Screening crystals of space group R-3m for a chosen Young's modulus

Which of 10 crystals of space group R-3m has a Young's modulus of 266.4 GPa, within 20.0 GPa? The Young's modulus is computed one candidate at a time with PET-OMAD-S in UPET 0.3.1. Each candidate's volume per atom, from earlier calculations:

| candidate | volume per atom (Å³) |
|---|---|
| Nb2WMo2 | 16.2 |
| Si3Ge3N8 | 9.1 |
| TaMo2B6 | 8.8 |
| ScGaN2 | 10.3 |
| LiSbTe2 | 27.3 |
| Sr2AlCdHg4 | 24.4 |
| HfCu | 17.1 |
| K4PCl | 37.4 |
| Sr2BrN | 23.7 |
| Ge2SeS3 | 19.5 |

Among crystals of space group R-3m, those with a larger volume per atom have mostly had a lower Young's modulus in earlier results. That guides which candidate to try. First candidate LiSbTe2, result 53.2 GPa. Fell short. Next, Nb2WMo2, whose volume per atom is smaller at 16.2 Å³, gives 204.0 GPa. A linear estimate from the last two points gives a volume per atom of about 11.6 Å³. ScGaN2 (10.3 Å³) is nearest and gives 254.7 GPa. It matches 266.4 GPa, which ends the search after three runs.